This search seeks the biaxial strain in the (0001) plane for which LaMg2Te3F (P-6m2) has a density of 5.470 g/cm³, with a tolerance of 0.009 g/cm³. Each run is a PBEsol calculation performed in VASP 6.6.1. Calculations are available only at the following settings: 0, +0.8, +1.6 and +2.4 %.

At 0 %, the initial calculation yields 5.647 g/cm³. The result up to this point is too high. Given that stretching a crystal usually lowers its density, the setting +0.8 % is examined next. It gives 5.588 g/cm³.

A straight line through the last two results reaches the target at about +2.40 %. The nearest available setting, +2.4 %, gives 5.473 g/cm³. This is within the tolerance around the target, and no further runs are needed. The search required three runs in total.

All runs of this study are tabulated below in the order of their execution.

| strain (%) | density (g/cm³) |
|---|---|
| 0 | 5.647 |
| 0.8 | 5.588 |
| 2.4 | 5.473 |